**Determination of the biaxial strain in the (010) plane that gives In5As3P2 (Imm2) a specified density**

For In5As3P2 (Imm2), the biaxial strain in the (010) plane is varied until the calculated density equals 5.113 g/cm³ within 0.010 g/cm³. All runs use PBE in the unnamed code. Calculations are available only at the following settings: -1, 0, +1 and +2 %.

The starting point is 0 %. The result there is 5.052 g/cm³. At this stage the result is too low. It is known that stretching a crystal usually lowers its density. The search therefore moves to -1 %, where the value is 5.119 g/cm³. This meets the tolerance, and the search is complete after two runs. Interpolated between the runs, the setting for exactly 5.113 g/cm³ is about -0.91 %.